Question: for which biaxial strain in the (001) plane is the minimum direct gap of ZnS (zinc blende) equal to 3.13 eV, within 0.01 eV? I settle it with calculations at the HSE06@PBE level in GPAW 26.7.0. Before these calculations, I relaxed the crystal structures with PBEsol. For the calculations, I am limited to -1.5, 0, +1.5 and +3 %.

I start at 0 %, which gives 3.41 eV. Too high. I need a second run to see which way to move, and at −1.5 % I obtain 3.42 eV.

Since the last step went the wrong way, I reverse and calculate at +3 %. The result is 3.13 eV. With this I have met the target of 3.13 eV after three runs.

The table below lists every run I made, in the order I made them.

\begin{tabular}{lr}
\hline
strain (\%) & minimum direct gap (eV) \\
\hline
0 & 3.41 \\
-1.5 & 3.42 \\
3 & 3.13 \\
\hline
\end{tabular}